## Dependence of the in-plane stress of Al2Ga2In3As7 (R3m) on biaxial strain in the (0001) plane

The biaxial strain in the (0001) plane required for the in-plane stress of Al2Ga2In3As7 (R3m) to reach -1.389 GPa, within a tolerance of 0.100 GPa, is located by a series of PBEsol runs in VASP. Calculations were restricted to -1, -0.5, +0.5 and +1 %.

The first run, at +0.5 %, gives 0.655 GPa. -0.5 % was tried next, because the value so far was too high and more stretching needs more tensile stress. It gave -0.678 GPa. Linear estimation based on the last two runs gives a setting of about -1.03 %. The run at -1 %, the closest available, results in -1.384 GPa. With this value, the target of -1.389 GPa is reached within the tolerance after three runs, and the search was stopped.

The runs are summarized below in chronological order.

| strain (%) | in-plane stress (GPa) |
|---|---|
| 0.5 | 0.655 |
| -0.5 | -0.678 |
| -1 | -1.384 |